# Screening crystals that contain tantalum by volume per atom

Among 10 crystals that contain tantalum, I looked for one with a volume per atom of 13.82 Å³, within 0.40 Å³, calculating the volume per atom with r2SCAN+rVV10 in VASP for one candidate at a time. For all candidates the mean atomic mass was already available, as follows:

| candidate | structure | mean atomic mass (u) |
|---|---|---|
| TaBiC2 | R3m | 103 |
| HfTaC2 | P-4m2 | 96 |
| Lu2MgTa | Heusler | 139 |
| TaN | NiAs type | 97 |
| TaNbP2 | Cm | 84 |
| TaMoTe2Se2 | P3m1 | 115 |
| TaPtS4 | P2/m | 84 |
| TaTeS | R3m | 114 |
| ZrTaSi2 | P4/mmm | 82 |
| ScTaSn2O6 | Pmm2 | 56 |

To choose the next candidate, I relied on earlier results for crystals that contain tantalum: those with a higher mean atomic mass mostly show a larger volume per atom.

The first calculation, for HfTaC2, gave 14.75 Å³. Since this exceeds the target, I turned to a crystal with a lower mean atomic mass, namely TaNbP2 (84 u), and obtained 15.90 Å³. This went against the rule of thumb: with TaNbP2, the value moved further from the target. Evidently the mean atomic mass is not the only factor, and I continued. As the value was too high, I moved to ZrTaSi2, whose mean atomic mass of 82 u is lower. It gave 18.03 Å³. The result for ZrTaSi2 moved away from the target, against the rule of thumb, so the mean atomic mass is evidently not all that counts. I continued the search nonetheless. To bring the value down, the next crystal needed a lower mean atomic mass. I took ScTaSn2O6, with 56 u, and the result was 13.62 Å³. That result identifies the crystal I was looking for, and no further candidates were examined.